The question is which of 11 films that contain silicon has an electron affinity of 2.81 eV to within 0.06 eV. The electron affinity is obtained candidate by candidate from LDA calculations in CP2K 2026.2. All structures had been relaxed with PBEsol before the properties were calculated with a different method. We begin from the band gaps obtained in earlier calculations, shown for each candidate in the table that follows.

```json
[
  {"candidate": "Si4SbN3O2(110)", "crystal structure": "–", "film": "9 Å, Sb at the surface", "band gap (eV)": 0.624},
  {"candidate": "Si2Ge5C(11-20)", "crystal structure": "P3m1", "film": "7.5 Å", "band gap (eV)": 0.420},
  {"candidate": "Si3GeSnC3(11-20)", "crystal structure": "R3m", "film": "6.7 Å", "band gap (eV)": 0.205},
  {"candidate": "CsRbSiI5Br(010)", "crystal structure": "Imm2", "film": "7.9 Å", "band gap (eV)": 0.517},
  {"candidate": "Si2Ge3Sn(100)", "crystal structure": "I-4m2", "film": "4.1 Å, H-capped", "band gap (eV)": 1.466},
  {"candidate": "Si7C(11-20)", "crystal structure": "R3m", "film": "3.7 Å", "band gap (eV)": 0.679},
  {"candidate": "SiGe2Sn(11-20)", "crystal structure": "P3m1", "film": "8.2 Å, H-capped", "band gap (eV)": 1.346},
  {"candidate": "SiGe2C(11-20)", "crystal structure": "P3m1", "film": "7.0 Å", "band gap (eV)": 0.235},
  {"candidate": "SiGe3Sn2(11-20)", "crystal structure": "P3m1", "film": "4.2 Å, H-capped", "band gap (eV)": 1.845},
  {"candidate": "MgSiO3(100)", "crystal structure": "C2/m", "film": "18.5 Å", "band gap (eV)": 4.397},
  {"candidate": "Si3Ge2Sn(11-20)", "crystal structure": "P3m1", "film": "4.0 Å, H-capped", "band gap (eV)": 2.108}
]
```

Among films that contain silicon, a larger band gap has mostly gone together with a smaller electron affinity in earlier results. This trend, which we apply only within films that contain silicon, guides our choice.

The search starts with SiGe2C(11-20), for which the result is 4.30 eV. That is too high, so the next candidate should have a larger band gap: Si3Ge2Sn(11-20), with 2.108 eV, which gives 2.82 eV. This crystal satisfies the target of 2.81 eV, which ends the search.